For CrMoSe2S2 (P3m1), the goal is a strain normal to the plane of 2.1 %, with a tolerance of 0.2 %. The setting to vary is the biaxial strain in the (0001) plane, and each run is a rev-vdW-DF2 calculation in VASP 6.6.1. The available runs cover -2.4, -1.2, +1.2 and +2.4 % and nothing in between.

The search opens at -1.2 %, where the result is 1.0 %. So far the result is too low, and a crystal that is stretched in a plane usually gets thinner across it. That points the search toward -2.4 %, where the value becomes 2.0 %. With the target reached within the tolerance, no further runs are needed. In total the search took two runs.